# Finding the pressure at which ZnCd2SeS2 (P3m1) attains a chosen minimum optical phonon frequency

I sought the pressure at which the minimum optical phonon frequency of ZnCd2SeS2 (P3m1) reaches 25.9 cm⁻¹ within 0.6 cm⁻¹, using PBEsol calculations in VASP. Calculations can be carried out only at the following settings: 0, 1.5, 3, 4.5 and 6 GPa.

The first run, at 0 GPa, gave 34.3 cm⁻¹. Starting from an extreme setting gave a value that was too high. With every remaining setting on one side, 1.5 GPa was tried next, and the result was 30.6 cm⁻¹. The last two runs, joined by a straight line, point to about 3.4 GPa. At 3 GPa, the closest available setting, I obtained 28.1 cm⁻¹. A linear estimate from the last two runs places the target near 4.3 GPa. I therefore ran at 4.5 GPa, the closest setting available, and obtained 26.3 cm⁻¹. This lies within the tolerance around the target of 25.9 cm⁻¹, so I ended the search after four runs.